Tuning the volume per atom of Si3Ge3N8 (Pm) by biaxial strain in the (001) plane

The volume per atom of Si3Ge3N8 (Pm) is to reach 11.76 Å³, within 0.01 Å³, by a suitable choice of biaxial strain in the (001) plane. Calculations with CHGNet 0.3.0 in the chgnet package find it. Only the settings -0.5, 0, +0.5 and +1 % can be used for runs.

The first run, at 0 %, gives 11.71 Å³. Because stretching a crystal usually gives it more volume, a result that is too low calls for +1 % next. It gives 11.82 Å³.

By a straight line through the last two runs, the target lies at about +0.45 %. Running +0.5 %, the closest available, yields 11.76 Å³. Close enough to 11.76 Å³, within the tolerance. Done.